At which strain along [11-20] under uniaxial stress does the volume per atom of Zn4SeS3 (P3m1) reach 20.674 Å³, within 0.010 Å³? Answered by Stillinger-Weber calculations in LAMMPS. Settings other than -2, -1, 0, +1 and +2 % cannot be run.

Run 1, at 0 %, gives 20.599 Å³. Value too low. Because stretching a crystal usually gives it more volume, the search moves to +1 %. Result: 20.667 Å³. The target of 20.674 Å³ is met within tolerance, so the search stops here.